Matching a target density within a set of crystals that contain aluminium

Target: a density of 3.1 g/cm³, within 0.3 g/cm³, among 15 crystals that contain aluminium. Each candidate is calculated in turn with SevenNet-l3i5 in SevenNet.

Each candidate's mean atomic mass is known from the start. The values are as follows.

```
candidate,structure,mean atomic mass (u)
Al4SbAs2P,P3m1,51.31
LaAlAu2O4,C2/m,77.98
AlAgPtRu2,I4mm,106.41
AlSb,zinc blende,74.37
AlNiPtIr,R3m,118.24
AlInBiP,P3m1,95.44
Al6AsP5,P31m,32.64
Al4As3N,P-43m,43.34
AlIn,R-3m,70.90
Al2CoAg,P4/mmm,55.19
Li2AlGaO4,C222_1,21.82
AlInSbAs,R3m,84.62
MgAl4CdO8,F-43m,26.62
Sc3Al2InN6,Pmm2,32.31
Al3Ga2Sb2As3,R3m,68.87
```

Among crystals that contain aluminium, a higher mean atomic mass has mostly gone with a higher density in earlier results. The choice is guided by this.

First candidate: Sc3Al2InN6. Result: 4.9 g/cm³. Since the last value exceeds the target, a candidate with a lower mean atomic mass is chosen. Li2AlGaO4 (21.82 u) gives 3.2 g/cm³. The crystal sought has been found.